# Finding the strain along [110] under uniaxial stress that gives MgNb2O6 (P-42_1m) the wanted volume per atom

The question is simple to state: what strain along [110] under uniaxial stress gives MgNb2O6 (P-42_1m) a volume per atom of 12.18 Å³, to within 0.01 Å³? Calculations with MACE-MPA-0 in MACE 0.3.16 provide the answer. I can only run the calculation at the following settings: 0, +0.75, +1.5 and +2.25 %.

A run at 0 % comes first, and it yields 12.12 Å³. My result is too low at this point. Since stretching a crystal usually gives it more volume, the next setting should be +0.75 %. It gives 12.18 Å³. With this I have reached 12.18 Å³ within the tolerance, after two runs in all.